Finding the biaxial strain in the (001) plane that gives ScNbO4 (P2/c) its target in-plane stress

For ScNbO4 (P2/c), we are looking for the biaxial strain in the (001) plane that gives an in-plane stress of -3.0 GPa within 0.6 GPa. Each run is a PET-OMAD-S calculation in UPET. Only -2, -1, +1 and +2 % are open to us as settings for the runs.

Starting from +1 %, we get 2.8 GPa.

So far the result is too high. Since more stretching needs more tensile stress, we moved to -1 % next, and that gave -3.0 GPa. That is within the tolerance, so the search ends here after two runs.